## Finding the pressure that gives V3MoO8 (Cm) a target change in volume per atom

To find the pressure that brings the change in volume per atom of V3MoO8 (Cm) to -5.557 % (within 0.200 %), I ran a series of r2SCAN calculations in the unnamed plane-wave code. My runs are limited to 3, 6, 9 and 12 GPa, with nothing in between.

My first run was at 6 GPa, which gives -2.974 %. This is above the target, but one run isn't enough to know where to go, so the second run was at 12 GPa, giving -5.510 %. That is within the tolerance, so I stopped there.